Finding a crystal with a given minimum direct gap among crystals that contain scandium

This search runs through 9 crystals that contain scandium, one calculation at a time, until one has a minimum direct gap of 3.285 eV, within 0.070 eV. All calculations use PBEsol in GPAW. Previous calculations have established the formation energy of every candidate. These values are collected in the following table.

| candidate | structure | formation energy (eV/atom) |
|---|---|---|
| SrSc2ZrO6 | P4/mmm | -2.960 |
| LaScAlBiO6 | Pm | -2.711 |
| KScTi2O6 | P4/mmm | -2.816 |
| Ca2ScTaO6 | Pmm2 | -3.135 |
| Mg2ScTaO6 | Pmm2 | -2.707 |
| ScIn2Cu3O6 | C2/m | -1.552 |
| LaYSc2O6 | I-42m | -3.510 |
| Sc2SnPbO6 | Pmm2 | -2.052 |
| LiLu4ScS8 | F-43m | -1.937 |

Previous results for crystals that contain scandium point to a pattern. Those with a higher formation energy tend to have a smaller minimum direct gap, and this pattern steers the search. For Ca2ScTaO6, tried first, the minimum direct gap is 2.945 eV. The last result lies below the target, which calls for a lower formation energy. The candidate LaYSc2O6, at -3.510 eV/atom, yields 3.257 eV. This result is within the tolerance, and so this crystal is the answer to the search.